This section finds the pressure giving Ta3AlCo8 (R3m) a maximum atomic spin moment of 0.38 μB, within 0.01 μB, using PBE calculations in SIESTA 5.4.2. Runs exist for 0, 5, 10 and 15 GPa only. Other settings are not covered.

Starting value: 0.56 μB at 0 GPa.

10 GPa is run second. The first run used an extreme setting and gave too high a value, which leaves only settings on one side. The value for 10 GPa is 0.44 μB.

The last two runs, joined by a straight line, give an estimate of 15.0 GPa. At 15 GPa, the nearest setting available, the result is 0.38 μB.

That lies within the tolerance, so no further runs are made.